## Biaxial strain in the (100) plane and the mean nearest-neighbour distance of MgZn7O8 (Cm)

The aim was to find the biaxial strain in the (100) plane at which the mean nearest-neighbour distance of MgZn7O8 (Cm) reached 1.966 Å, within 0.001 Å. Each run was a rigid-ion Morse calculation in LAMMPS. Only -1.6, -0.8, 0, +0.8 and +1.6 % were available as settings for the runs.

The first calculation was done at 0 % and gave 1.962 Å.

The value so far was too low. Since stretching a crystal usually moves its atoms apart, the next run used +0.8 %, which gave 1.966 Å. The result matched the target of 1.966 Å within the tolerance, and no further runs were made.